**Target minimum direct gap within crystals that contain zirconium**

Which of 10 crystals that contain zirconium has a minimum direct gap of 1.2 eV, within 0.1 eV? The minimum direct gap is calculated with LDA in SIESTA 5.4.2, one candidate at a time. Candidates and their mean nearest-neighbour distance, known from earlier calculations:

```
candidate,mean nearest-neighbour distance (Å)
Zr3HfS8 (P-43m),2.51
MgZrN2 (R-3m),2.22
ZrHfO4 (P2_1),2.06
ZrSiGe2O8 (Cmm2),1.85
ZrSnSeS3 (P3m1),2.58
Sr2ZrSnO6 (I4/m),2.16
ZrHfO4 (I-4m2),2.04
MgZrO3 (I4/mcm),2.09
MgZr4ZnO10 (Amm2),2.01
ZrPtSe4 (P2_1/m),2.57
```

Earlier results show a pattern for crystals that contain zirconium. Those with a larger mean nearest-neighbour distance mostly have a smaller minimum direct gap, which guides the next pick.

1. The search starts with ZrHfO4 (I-4m2), which gives 4.2 eV.
2. The result exceeds the target, so the search moves to a larger mean nearest-neighbour distance: ZrSnSeS3 (2.58 Å) yields 1.2 eV.

The match to 1.2 eV identifies this crystal as the one sought. Two runs were made in all.